The question here is which biaxial strain in the (0001) plane sets the mean nearest-neighbour distance of Si3Sn (P3m1) to 2.406 Å, within 0.001 Å, and we answer it with r2SCAN calculations in VASP. Calculations are possible at -2.4, -1.6, -0.8 and 0 % and at no intermediate or further settings.

A first calculation at 0 % gives 2.421 Å. So far the result is too high, and stretching a crystal usually moves its atoms apart. The search therefore continues with -0.8 % and obtains 2.414 Å.

A straight line through the last two runs reaches the target at about -1.71 %. The nearest available setting is -1.6 %, and it gives 2.406 Å. The result meets the target within the tolerance, and the search stops after three runs.